### Finding a target maximum atomic spin moment among crystals of two elements

Target: a maximum atomic spin moment of 1.65 μB, tolerance 0.08 μB, among 11 crystals of two elements. The calculations use vdW-DF in SIESTA and treat one candidate at a time. These calculations use structures relaxed earlier with PBE. Earlier calculations supply the densities of states near the Fermi level listed here for all candidates.

| candidate | DOS within 0.2 eV of the Fermi level (states/eV per atom) |
|---|---|
| FeNi (P4/nmm) | 0.86 |
| FePd3 (Fm-3m) | 0.66 |
| Co5Ir (Amm2) | 1.10 |
| FePd3 (I4/mmm) | 0.68 |
| CrNi3 (R-3m) | 1.56 |
| MnNi (P4/mmm) | 0.74 |
| CrPd3 (R-3m) | 1.22 |
| FePd3 (Cu3Au type) | 0.84 |
| MnCo3 (Pmmm) | 1.60 |
| FePd3 (Pmmn) | 0.61 |
| FePd (R-3m) | 0.91 |

Among crystals of two elements, earlier results show that a higher density of states near the Fermi level mostly goes with a smaller maximum atomic spin moment. This guides the choice.

For CrNi3, the first candidate, the calculation gives 0.33 μB. The result falls short of the target. We move to a lower density of states near the Fermi level and pick Co5Ir (1.10 states/eV per atom), which gives 1.72 μB. This crystal is the one the search looks for, and the search ends after two runs.